### Screening crystals that contain phosphorus for transverse speed of sound

Among 16 crystals that contain phosphorus, one with a transverse speed of sound of 2.40 km/s within 0.07 km/s is sought. Candidates are calculated one after another using PET-OMAD-S+D3(BJ) in UPET 0.3.1. Values of volume per atom for the candidates, obtained in earlier calculations, are collected in the table below.

```
candidate            volume per atom (Å³)
In6SbAs2P3 (P31m)                   26.86
Al3GaAs2P2 (Pm)                     20.97
GaInP2 (P-4m2)                      22.03
ZnSiAsP (P-4)                       19.41
In2AsP (P-4m2)                      25.99
Al4GaP5 (Cm)                        19.88
Al3In5P4N4 (P3m1)                   17.81
In3AsP2 (Imm2)                      25.54
BP (zinc blende)                    11.28
Ga4In4AsP7 (Pm)                     22.30
Ga4SbAs2P (P-42m)                   22.64
Al5Ga3In4As6P6 (P1)                 22.50
In2AsP (P3m1)                       25.99
Al2Ga3As2P3 (R3m)                   20.64
AlGa7In4As6P6 (P1)                  22.43
InP (zinc blende)                   24.69
```

In earlier work on crystals that contain phosphorus, crystals with a larger volume per atom were mostly found to have a lower transverse speed of sound. The search uses this tendency to select candidates.

GaInP2 is taken first and gives 2.72 km/s. A result above the target calls for a crystal with a larger volume per atom. The next candidate, Ga4SbAs2P (22.64 Å³), gives 2.65 km/s. The value lies above the target. The search therefore moves to InP, with a larger volume per atom of 24.69 Å³, and obtains 2.52 km/s. By a linear estimate, the target corresponds to a volume per atom of about 26.58 Å³. In6SbAs2P3, whose volume per atom of 26.86 Å³ is nearest among the remaining candidates, yields 2.12 km/s. Following a straight line through the two most recent results leads to a volume per atom near 25.34 Å³. The next candidate is therefore In3AsP2, at 25.54 Å³, giving 2.36 km/s. With its result inside the tolerance, this crystal is the one sought, and no further candidates are examined.